At which biaxial strain in the (001) plane does the minimum direct gap of Cs2TiCu2Se4 (P4_2/mcm) reach 1.54 eV, within 0.01 eV? Calculations with PBEsol in GPAW answer this. We can run at -3, -2, -1 and 0 % and at no other setting.

The first run, at 0 %, gives 1.58 eV. With the first run at an extreme setting and its value too high, the search can only continue to one side. -1 % gives 1.54 eV. That matches 1.54 eV within tolerance, so the search stops here, after two runs.